**Young's modulus of Ge (diamond) as a function of share of Ge replaced by Si**

At what share of Ge replaced by Si does the Young's modulus of Ge (diamond) come to 139.6 GPa, within 1.0 GPa? To answer this, we carried out PBE calculations with VASP. Only the settings 25, 62.5, 87.5 and 100 % are accessible in these calculations.

The first run, at 100 %, gives 152.3 GPa. Because the first run was made at an extreme setting and its value came out too high, the search can move in one direction only. With 87.5 %, the result is 147.8 GPa. The linear estimate based on the last two runs is about 65 %. At 62.5 %, the nearest setting available, the result is 139.2 GPa. This is within the tolerance of the target, and the search ends here.

All of the runs described in this section are summarized below, in the sequence in which they were performed.

\begin{tabular}{lr}
\hline
share replaced (\%) & Young's modulus (GPa) \\
\hline
100 & 152.3 \\
87.5 & 147.8 \\
62.5 & 139.2 \\
\hline
\end{tabular}